Calculations with PBEsol in Quantum ESPRESSO are used to find the biaxial strain in the (0001) plane at which Ag3AsO3 (R3c) has a density of 7.56 g/cm³, within 0.01 g/cm³. The set of permitted settings is limited to -0.75, 0, +0.75 and +1.5 %.

At 0 %, the first run yields 7.67 g/cm³.

The current value is too high. Since stretching a crystal usually lowers its density, the next run uses +1.5 %, which gives 7.56 g/cm³.

This value is close enough to the target, and the search stops here.